**Finding the uniaxial strain along x that gives CdI2 (CdI2 type) a chosen volume per atom**

The aim is a volume per atom of 31.20 Å³ for CdI2 (CdI2 type), within 0.07 Å³, and the setting to vary is the uniaxial strain along x. Each run is a PBEsol calculation in the unnamed plane-wave code. For this question I work with the settings -4.42, -1.76, -0.86 and 0 % only, because those are the ones at which a run can be done.

My first calculation is at 0 %. It gives 32.62 Å³. The value so far is too high. Since stretching a crystal usually gives it more volume, I move to -0.86 %, which gives 32.34 Å³. The linear estimate from the last two runs is about -4.36 %. The nearest setting I can use is -4.42 %, and there I obtain 31.18 Å³. This is close enough to the target of 31.20 Å³, and the search ends after three runs.